# A search among sheets that contain sulfur for a given electron affinity

Which of 10 sheets that contain sulfur has an electron affinity of 4.08 eV, within 0.05 eV? The electron affinity is calculated for one candidate at a time with r2SCAN+D3(BJ) in VASP. For each candidate, the mean nearest-neighbour distance is already known from earlier calculations. The values follow.

```
candidate            form  mean nearest-neighbour distance (Å)
Sn3S2O4      single layer                                 2.19
ZrHfS4       single layer                                 2.54
Hf2TiSe3S3   single layer                                 2.52
HfSnS4       single layer                                 2.54
ZrHfSn2S8    single layer                                 2.54
Ga3In3Se4S2  single layer                                 2.47
ScAgP2S6         2 layers                                 2.15
GaInS3           2 layers                                 2.33
PtSnSe2S2    single layer                                 2.46
MoS2             5 layers                                 2.40
```

In sheets that contain sulfur, mean nearest-neighbour distance and electron affinity mostly rise together, according to earlier results. So a larger mean nearest-neighbour distance points to a larger electron affinity. This guides the choice.

First comes ZrHfSn2S8, with an electron affinity of 5.27 eV.

The result lies above the target. Next is GaInS3, with a smaller mean nearest-neighbour distance of 2.33 Å. It gives 4.54 eV.

A straight line through the last two results puts the target at a mean nearest-neighbour distance of about 2.20 Å. Of the candidates left, Sn3S2O4 is closest, at 2.19 Å. It gives 4.44 eV.

This is above the target. A candidate with a smaller mean nearest-neighbour distance is needed, and ScAgP2S6 (2.15 Å) is chosen. It gives 4.11 eV.

This meets the target. ScAgP2S6 has 4.11 eV, against 4.08 eV.